**Finding the share of B replaced by Al at which BP (zinc blende) reaches a target density**

For BP (zinc blende), the share of B replaced by Al is sought at which the density comes to 2.29 g/cm³, with a tolerance of 0.03 g/cm³. Each run is a PBE calculation in CP2K. Calculations are available only at 0, 25, 50, 75 and 100 %.

A first calculation at 75 % yields 2.44 g/cm³.

The result lies above the target. To find out which way to move, a second run is made at 100 %, giving 2.30 g/cm³.

The value falls within the tolerance, which ends the search after two runs.